### Searching crystals that contain tungsten for a target formation energy

Using VASP with r2SCAN+D3(BJ), we calculate the formation energy of 15 crystals that contain tungsten one at a time, until one reaches -1.002 eV/atom within 0.040 eV/atom. Known values of the volume per atom, taken from earlier calculations, are given for all candidates in the table.

| candidate | volume per atom (Å³) |
|---|---|
| TiNbReWS8 (Pmm2) | 18.3 |
| W2SeS3 (Pmm2) | 18.6 |
| W4TeSe3S4 (Pm) | 19.8 |
| W5Se4S6 (Cm) | 19.0 |
| W2Te3Se (Pm) | 24.9 |
| Re2WS6 (P-6m2) | 18.8 |
| WSnSeS3 (P3m1) | 20.7 |
| WMo3Se2S6 (Pm) | 18.5 |
| W4Se7S (Cm) | 20.3 |
| ZrWS4 (P-3m1) | 20.0 |
| WMo2Te3Se3 (Cm) | 22.8 |
| WMoTe4 (Pmn2_1) | 26.0 |
| Ti2WMoS8 (Pm) | 18.3 |
| W2TeSe2S (P3m1) | 20.9 |
| W2Mo2Se3S5 (Cm) | 18.9 |

Earlier results for crystals that contain tungsten show that those with a larger volume per atom mostly have a higher formation energy. This guides the choice of candidates. Starting from W2Te3Se, the calculated formation energy is -0.207 eV/atom. The value lies above the target. Next is W5Se4S6, whose volume per atom of 19.0 Å³ is smaller, and it gives -0.830 eV/atom. Above target, so we choose a smaller volume per atom. TiNbReWS8 (18.3 Å³) gives -1.011 eV/atom. That matches the target of -1.002 eV/atom, and the search among crystals stops here.